The aim was to find, among 15 crystals that contain gallium, a crystal with a formation energy of -1.799 eV/atom within 0.090 eV/atom. Calculations used LDA in SIESTA, one candidate after another.

We list below the mean nearest-neighbour distance of each candidate. The values come from earlier calculations.

```
candidate          mean nearest-neighbour distance (Å)
V2Ga (I4/mmm)                                   2.5341
Ga2Sb2As3P (Pm)                                 2.4525
GaSbP2 (P3m1)                                   2.4222
ScTaGa2As2 (F222)                               2.6521
Mg2GaAgS4 (I-42m)                               2.3459
AlGa4As3N2 (R3m)                                2.1634
Sc2GaInO6 (P-6m2)                               2.0169
Al5GaN6 (P3m1)                                  1.8851
AlGaSbP (Pm)                                    2.4531
LiGa2Co (Heusler)                               2.4827
AlGa3P4 (Cm)                                    2.3470
Ga3AsP2 (I-4m2)                                 2.3706
ZnAlGa3CdO8 (R3m)                               1.9509
ScAlGa2Se6 (R3)                                 2.5192
Al2Ga2SbP3 (Pm)                                 2.3810
```

Among crystals that contain gallium, a larger mean nearest-neighbour distance mostly goes with a higher formation energy, according to earlier results. This trend guided the search. LiGa2Co was calculated first. It gives -0.356 eV/atom. To lower the result, we chose AlGa4As3N2, whose mean nearest-neighbour distance is smaller (2.1634 Å). This gives -0.350 eV/atom. AlGa4As3N2 does not follow the rule of thumb, since its result lies further from the target. The mean nearest-neighbour distance is not the only factor. To lower the result, we chose Al5GaN6, whose mean nearest-neighbour distance is smaller (1.8851 Å). This gives -1.757 eV/atom. Its value matches -1.799 eV/atom within the tolerance, so this crystal is the one we looked for.